# Finding the strain along [11-20] under uniaxial stress that gives GeSiC2 (P-6m2) a chosen volume per atom

The task is to find the strain along [11-20] under uniaxial stress that brings the volume per atom of GeSiC2 (P-6m2) to 15.080 Å³, within 0.008 Å³. Each run is a rev-vdW-DF2 calculation in Quantum ESPRESSO. Runs are available only at -1, -0.5, 0, +0.5 and +1 %.

At +0.5 %, the first run yields 15.100 Å³.

At this point the value is too high. A known fact helps here: stretching a crystal usually gives it more volume. It points the search toward 0 %. The value for 0 % is 15.058 Å³.

The search ends without a match. Settings 0 % and +0.5 % sit next to each other. Their results enclose 15.080 Å³. Neither is close enough. The best run is +0.5 %, giving 15.100 Å³. A linear estimate places the target at about +0.26 %.